### Screening crystals of space group P3m1 for a set effective hole mass

Which of 13 crystals of space group P3m1 has an effective hole mass of 0.71 mₑ, within 0.02 mₑ? We calculate the effective hole mass of one candidate at a time with WC in SIESTA 5.4.2. The following table collects the minimum direct gap of each candidate, as known from earlier calculations.

| candidate | minimum direct gap (eV) |
|---|---|
| Be3Cd3Se5S | 0.944 |
| HfSiC2 | 1.300 |
| MgZn2CdS4 | 1.722 |
| ZrSiC2 | 0.845 |
| TiSiC2 | 1.063 |
| MgZn2CdTe4 | 0.979 |
| CuAuI2 | 0.508 |
| Mg5HgSe2S4 | 1.364 |
| Mg3ZnSe4 | 2.001 |
| Mg3Cd3Se5S | 1.269 |
| Al2GaB3N6 | 3.659 |
| Cd3HgSeS3 | 0.471 |
| MgHgTe2 | 0.478 |

Earlier results for crystals of space group P3m1 show that those with a larger minimum direct gap mostly have a larger effective hole mass as well. This trend guides the choice of candidates.

First up is Mg5HgSe2S4, yielding 0.45 mₑ.

To raise the value, we try Mg3ZnSe4, with a minimum direct gap of 2.001 eV, which is larger. It returns 0.45 mₑ.

The result falls short. The next candidate, Al2GaB3N6, has a larger minimum direct gap of 3.659 eV and yields 0.72 mₑ.

With that, the search finds its crystal and ends.